We search 10 crystals that contain carbon for one whose formation energy equals -0.671 eV/atom within 0.060 eV/atom. Each candidate requires a calculation with PET-MAD-S 1.6, carried out in UPET 0.3.1.

Earlier calculations give the volume per atom for each candidate, as shown below.

```json
[
  {"candidate": "NbV2CN2", "structure": "Pm", "volume per atom (Å³)": 10.36},
  {"candidate": "Hf2Al3C4", "structure": "P6_3/mmc", "volume per atom (Å³)": 11.74},
  {"candidate": "Si2Ge3Sn2C", "structure": "Cm", "volume per atom (Å³)": 21.48},
  {"candidate": "Ti2NbCN2", "structure": "I4/mmm", "volume per atom (Å³)": 10.19},
  {"candidate": "SiSn2C5", "structure": "P3m1", "volume per atom (Å³)": 12.25},
  {"candidate": "TaNbC2", "structure": "Pm", "volume per atom (Å³)": 11.22},
  {"candidate": "Zr3Al3C5", "structure": "P6_3/mmc", "volume per atom (Å³)": 12.25},
  {"candidate": "VMoC2", "structure": "P4/mmm", "volume per atom (Å³)": 9.74},
  {"candidate": "Tl8Te2SeC4S", "structure": "R3m", "volume per atom (Å³)": 25.45},
  {"candidate": "Mg2Ag2CS", "structure": "P4mm", "volume per atom (Å³)": 17.78}
]
```

The choice is guided by earlier results for crystals that contain carbon, which show that those with a larger volume per atom mostly have a higher formation energy. For NbV2CN2, taken first, the result is -0.836 eV/atom. The value is below the target, which points to a larger volume per atom. Accordingly, TaNbC2 (volume per atom 11.22 Å³) is calculated and gives -0.720 eV/atom. The result falls within the tolerance, and the search among the crystals stops here after two runs.